Task: find which of 9 crystals that contain gallium has an effective electron mass of 0.29 mₑ, within 0.01 mₑ. The effective electron mass is calculated for one candidate at a time, with r2SCAN+rVV10 in the unnamed code. All geometries come from a prior relaxation with r2SCAN.

The candidates and their band gap, as found in earlier calculations, are as follows.

```
candidate,structure,band gap (eV)
AlGa4N5,R3m,2.5
Al2GaIn2As5,R3m,0.6
Sc7Ga5Ge6O30,P1,4.0
Sc4Ga2Ge3O15,Cc,4.3
AlGa4Sb5,R3m,0.5
AlGa4P5,R3m,1.8
AlGa4As5,R3m,1.1
ScGa11Ge6O30,P1,3.4
Al3Ga2In3As2P6,P1,1.5
```

The choice follows a trend seen in earlier results. For crystals that contain gallium, those with a larger band gap mostly have a larger effective electron mass.

We start with AlGa4As5. Result: 0.06 mₑ. Below target. Next candidate: AlGa4N5, whose band gap is larger at 2.5 eV. Result: 0.20 mₑ. Linear estimate from the last two results: band gap near 3.4 eV. Closest remaining candidate: ScGa11Ge6O30, at 3.4 eV. Result: 0.30 mₑ. This is the crystal that was looked for. The search ends after three runs.